Here we search among crystals. There are 15 crystals of space group R3m that contain tin to choose from. We want a longitudinal speed of sound of 3.750 km/s (within 0.200 km/s). Each calculation uses UPET with PET-OMAD-S and covers one candidate.

From earlier calculations, we have the following values of volume per atom.

```
candidate   volume per atom (Å³)
HgSnTeSe                  26.392
Cs4SnTe3S                 45.540
Si3Sn                     23.284
CdSnBiP                   30.631
CdSnBiSb                  35.622
Si3Ge5Sn2                 23.987
SnPb4TeSe4                28.954
MgSnTeSe                  25.993
SiSn2Pb5                  36.722
Li2CdGe2Sn                20.838
Si3SnC4                   11.672
Ge2SnN4                   11.059
In3Au2Sn                  23.633
Ge4SnTe2S3                22.900
Si7Ge3Sn4                 24.222
```

Among crystals of space group R3m that contain tin, a larger volume per atom mostly goes with a lower longitudinal speed of sound. This guides our choice. We start with In3Au2Sn. The result is 2.890 km/s. With the result below the target, the search moved to Li2CdGe2Sn, whose volume per atom is smaller at 20.838 Å³, and obtained 3.746 km/s. We have found the crystal we were looking for. The search is over.